**Which of the crystals that contain sodium has the wanted maximum zone-centre phonon frequency without LO shift**

The target is a maximum zone-centre phonon frequency without LO shift of 1314.2 cm⁻¹, within 20.0 cm⁻¹. There are 10 crystals that contain sodium to choose from. Candidates are calculated one by one, using PBEsol in SIESTA.

We start from known values. Earlier calculations give the mean nearest-neighbour distance of all candidates, listed here.

```
candidate   structure  mean nearest-neighbour distance (Å)
NaSnIBr2       P4/mmm                                3.128
NaNO2            Imm2                                1.578
NaZn2Al2       I4/mmm                                2.704
NaTl3      Cu3Au type                                3.381
Na2YS2F          Cmmm                                2.488
Na2PdF6         Fm-3m                                2.098
Na2PbClF6       Fm-3m                                2.403
Na2GePbS4        C2/m                                2.634
NaYS2            R-3m                                2.768
NaCuHgTe2       P-4m2                                2.802
```

Among crystals that contain sodium, a larger mean nearest-neighbour distance mostly goes with a lower maximum zone-centre phonon frequency without LO shift. Earlier results show this. We use it to pick the next candidate.

The search begins with NaCuHgTe2. The maximum zone-centre phonon frequency without LO shift is 244.6 cm⁻¹.

The value falls short. So the search moves to a smaller mean nearest-neighbour distance. Next is NaNO2, with 1.578 Å. It yields 1313.5 cm⁻¹.

That is close enough to 1314.2 cm⁻¹. So this crystal is the answer. It took two runs.